Our target is a Debye temperature of 258.22 K, within 20.00 K, among 14 crystals of space group R3m. The Debye temperature is calculated one crystal at a time with PET-OMAD-S in UPET.

We start from known values. Earlier calculations give the following volumes per atom:

```
candidate    volume per atom (Å³)
Zn3CdSe3S                    22.9
Mg2ZnCd4Se7                  26.7
AlInBiAs                     30.0
AlIn6Sb7                     33.8
InCdAsS                      26.6
TiWCN                         9.9
GaInSb2                      31.6
In8SbAs4P3                   27.9
CdPb3Se3S                    26.1
Ge4Te3Se                     25.5
Al3Ga2As5                    22.8
InAuTe2                      32.9
Ti2NbN2                      11.3
B5Sb2P3                      14.0
```

Earlier results give a guide for crystals of space group R3m: when the volume per atom is larger, the Debye temperature is mostly lower. The first candidate, TiWCN, comes out at 606.62 K. Since the result is above the target, we pick CdPb3Se3S, with a larger volume per atom of 26.1 Å³. Result: 182.36 K. A straight line through the last two results puts the target at a volume per atom of about 23.2 Å³. Of those left, Zn3CdSe3S comes nearest (22.9 Å³), and it gives 255.03 K. That matches 258.22 K within the tolerance, so this crystal is our answer.